Finding a chosen ionisation energy among films that contain gallium

Using CP2K 2026.2 with PBE, candidates among 10 films that contain gallium are calculated one by one until one has an ionisation energy of 5.049 eV, within 0.040 eV.

From previous calculations, the band gap of each candidate is listed below.

| candidate | crystal structure | film | band gap (eV) |
|---|---|---|---|
| AlGa2In2P5(11-20) | R3m | 6.0 Å | 0.660 |
| GaInSbP(11-20) | R3m | 6.4 Å | 0.231 |
| Ga2Ag2SeS3(110) | – | 8 Å, Se at the surface | 1.652 |
| GaInTe2(11-20) | R-3m | 4.3 Å | 0.600 |
| Ga2AsN(11-20) | P3m1 | 5.4 Å | 0.505 |
| Ga3AlN4(010) | Cm | 8.0 Å | 1.802 |
| GaAs(110) | zinc blende | 18.3 Å | 0.603 |
| Ga2O3(001) | C2/m | 22.9 Å | 0.871 |
| GaP(11-20) | R-3m | 7.8 Å | 1.021 |
| GaInBiAs(11-20) | R3m | 6.7 Å | 0.239 |

Among films that contain gallium, a larger band gap mostly goes with a higher ionisation energy, according to earlier results. The choice follows this. The first calculation, for GaInSbP(11-20), gives 4.851 eV. To bring the value up, Ga2AsN(11-20) is chosen (band gap 0.505 eV, larger). Result: 5.033 eV. Match found. The search ends with this crystal.